## Finding the biaxial strain in its plane at which Sb2Te2Se (single layer) attains a chosen minimum direct gap

At what biaxial strain in its plane does Sb2Te2Se (single layer) reach a minimum direct gap of 1.446 eV, within 0.004 eV? I addressed this with a series of GLLB-SC calculations in GPAW 26.7.0. The structures used here had been relaxed with PBE in advance. Calculations can be carried out only at the following settings: 0, +0.5, +1 and +2 %.

The first run, at +1 %, gave 1.434 eV. The result is too low, but one point cannot show the direction of change, so I added a run at +2 %. This gave 1.396 eV.

From a linear estimate through the last two points, the target should lie at roughly +0.68 %. I chose +0.5 % as the nearest available setting, which gave 1.456 eV. No available setting reached the target. The neighbouring settings +0.5 % and +1 % gave results on either side of 1.446 eV, but neither fell within the tolerance. The closer of the two was +0.5 %, with 1.456 eV, and a linear interpolation between them places the target at about +0.73 %.